We want the share of In replaced by Al at which GaInN2 (R-3m) has a band gap of 3.0 eV. A deviation of up to 0.1 eV is acceptable. The calculations use PBE0@PBE in GPAW. Structure relaxation was done separately, with PBE. Only the settings 0, 25, 75 and 100 % are open to us.

The first run, at 100 %, gives 4.1 eV. The search starts at the edge of the range of settings. That first value is already too high. So every remaining candidate lies on one side. Next comes 25 %. The result is 2.1 eV. The last two runs define a straight line. That line hits the target at roughly 59 %. The run at 75 %, the nearest setting, gives 3.0 eV. That result is close enough to the target of 3.0 eV. The search stops here.